### Picking a crystal by maximum zone-centre phonon frequency without LO shift among crystals of space group Cm

The question is which of 11 crystals of space group Cm has a maximum zone-centre phonon frequency without LO shift of 197 cm⁻¹, within 10 cm⁻¹. I calculated the maximum zone-centre phonon frequency without LO shift with PET-MAD-S 1.6 in UPET, one candidate at a time.

From earlier calculations we already know the mean nearest-neighbour distance of every candidate:

| candidate | mean nearest-neighbour distance (Å) |
|---|---|
| Ga4Se2SI | 2.5716 |
| VW2CN2 | 2.1328 |
| W2MoSi5Ge | 2.5827 |
| TaNb5N6 | 2.2194 |
| In4SbP2N | 2.4047 |
| AlGaIn2N4 | 1.9654 |
| AlGa2SbAs2 | 2.4929 |
| Al3GaIn2P6 | 2.3962 |
| Rb2Na2Se3S3 | 2.6076 |
| HfNb | 2.8585 |
| Si3PbC4 | 1.9295 |

For crystals of space group Cm, earlier results suggest that those with a larger mean nearest-neighbour distance mostly have a lower maximum zone-centre phonon frequency without LO shift. That helps narrow down which candidate to try. First up: TaNb5N6, with a maximum zone-centre phonon frequency without LO shift of 676 cm⁻¹. Since the result is above the target, I picked a crystal with a larger mean nearest-neighbour distance, HfNb with 2.8585 Å, and got 190 cm⁻¹. This crystal fits 197 cm⁻¹, which means the search is over after two runs.